The task is to find which of 9 films that contain arsenic has an electron affinity of 1.776 eV, within 0.100 eV. The electron affinity is computed with PBEsol+D3(BJ) in SIESTA, one candidate at a time. Keep in mind that the geometries come from an earlier relaxation with PBEsol.

From earlier calculations, the band gap of each candidate is already known:

| candidate | crystal structure | film | band gap (eV) |
|---|---|---|---|
| In5As2P3(11-20) | R3m | 4.2 Å | 1.72 |
| Al2B2SbAs3(010) | Cm | 3.7 Å | 1.35 |
| AlIn4As5(11-20) | R3m | 8.5 Å | 1.14 |
| In5Sb3AsP(11-20) | R3m | 6.7 Å | 0.31 |
| K4ZnAs2(11-20) | R-3m | 5.7 Å | 0.95 |
| Ga2AsP(11-20) | R3m | 5.9 Å | 0.23 |
| Al3GaInAs5(100) | Imm2 | 8.1 Å | 0.93 |
| Al2GaIn2As5(11-20) | R3m | 6.2 Å | 0.37 |
| KSr2AsI2(11-20) | P-6m2 | 9.0 Å | 0.91 |

In earlier results for films that contain arsenic, candidates with a larger band gap mostly showed a smaller electron affinity. That trend guides the selection here. We start with K4ZnAs2(11-20). It gives 0.640 eV. To bring the value up toward the target, we try a smaller band gap. In5Sb3AsP(11-20), at 0.31 eV, gives 4.413 eV. According to a straight line through the two most recent results, the target corresponds to a band gap of about 0.76 eV. The candidate closest to this value is KSr2AsI2(11-20), with 0.91 eV, and it produces 1.827 eV. This crystal meets the target of 1.776 eV within the tolerance, so it is the one we were looking for, found after three runs.